This record follows a search through 12 crystals that contain molybdenum for a density of 9.81 g/cm³, within 0.20 g/cm³. Each candidate is calculated in turn with PBE, using VASP. The following table lists the known mean atomic mass of each candidate.

```
candidate          mean atomic mass (u)
CsMo2O6 (Fd-3m)                   46.76
MnMoN (I4_1md)                    54.97
W3Mo5N8 (P3m1)                    71.46
Ta2Nb2VMoN6 (P-6)                 64.89
WMoO5 (Pmma)                      51.40
WMo7N8 (P-6m2)                    60.47
WMoPb4O10 (Cm)                    79.29
NbW2Mo2 (Fmmm)                   130.50
Ta2MoC3 (I4/mmm)                  82.31
Nb2WMo3 (P3m1)                   109.58
HfMoC (P3m1)                      95.48
MoB (I4_1/amd)                    53.38
```

Among crystals that contain molybdenum, a higher mean atomic mass has mostly gone with a higher density in earlier results. We use this to pick the next candidate. The first candidate is Nb2WMo3, whose density comes out at 11.02 g/cm³. The value is too high, which points to a lower mean atomic mass. The next choice, Ta2MoC3 at 82.31 u, yields 12.43 g/cm³. Ta2MoC3 moves the result away from the target, against what its mean atomic mass would suggest. The search continues with this in mind. Since the result exceeds the target, the next choice is MnMoN, whose mean atomic mass of 54.97 u is lower. It yields 8.26 g/cm³. A linear estimate from the last two results points to a mean atomic mass of about 65.13 u. The closest candidate left is Ta2Nb2VMoN6, at 64.89 u. It gives 9.64 g/cm³. That matches the target of 9.81 g/cm³, so this crystal is the one sought.